### Finding the strain along [0001] under uniaxial stress that gives BaSi2 (CdI2 type) the wanted transverse strain

Goal: the strain along [0001] under uniaxial stress that brings the transverse strain of BaSi2 (CdI2 type) to −0.19 %, within 0.04 %. Each run is a calculation with r2SCAN in VASP. The setup allows runs at -2.4, -1.2, +1.2 and +2.4 %, with no settings in between or beyond these.

At −2.4 % the result is 0.40 %. So far the result is too high. It is known that a crystal that is stretched in one direction usually shrinks across it. That points to +1.2 % as the next setting, and it gives −0.19 %. The target of −0.19 % is now met within the tolerance, so the search ends after two runs.